# Na2AsPH8O10 (Pm): choosing the pressure to reach a target density

We want to find the pressure at which Na2AsPH8O10 (Pm) has a density of 2.898 g/cm³, give or take 0.020 g/cm³. The runs use r2SCAN in VASP. Only the settings 0, 3, 6 and 9 GPa can be computed, and the search is restricted to these values.

A first run at 0 GPa yields 2.463 g/cm³. The result so far is too low, and pressure raises the density. On that basis the search continues with 6 GPa, which returns 2.780 g/cm³. A linear estimate from the last two runs puts the target near 8.2 GPa. We run at 9 GPa, the closest setting available, and get 2.898 g/cm³. With this result inside the tolerance, the search is complete. It took three runs in total.

Below, the same runs are set out in a single table, in the order in which they were carried out.

| pressure (GPa) | density (g/cm³) |
|---|---|
| 0 | 2.463 |
| 6 | 2.780 |
| 9 | 2.898 |